This section searches 11 crystals that contain fluorine for one with a minimum direct gap of 2.0 eV, to within 0.1 eV. Candidates are calculated one at a time with PBE+D4 in CP2K. Earlier calculations give the volume per atom for each candidate, as shown in the following table.

| candidate | structure | volume per atom (Å³) |
|---|---|---|
| BaCdCl2F2 | R-3m | 24.994 |
| KNaF2 | R-3m | 16.120 |
| Rb2NaBiF6 | P4/mmm | 20.156 |
| ZnF2 | rutile | 12.066 |
| BaHgCl2F2 | R-3m | 26.140 |
| CaF2 | P4/mmm | 14.175 |
| RbNaF2 | R-3m | 17.889 |
| CsNaF2 | R-3m | 20.176 |
| K2NaBiF6 | P4/mmm | 19.560 |
| CsCaF3 | cubic perovskite | 19.228 |
| CsCdF3 | cubic perovskite | 18.817 |

For crystals that contain fluorine, it is known from earlier results that the volume per atom and the minimum direct gap mostly move in opposite directions: those with a larger volume per atom tend to have a smaller minimum direct gap. This served as a guide in choosing.

The search begins with CaF2, for which the calculation gives 5.6 eV. With the result too high, BaCdCl2F2 is chosen next for its larger volume per atom of 24.994 Å³. It gives 3.0 eV. As this is above the target, the next candidate is BaHgCl2F2, whose volume per atom of 26.140 Å³ is larger. Its calculation yields 2.0 eV. With this result the search is complete: this crystal is the one that was looked for, and it took three runs to find it.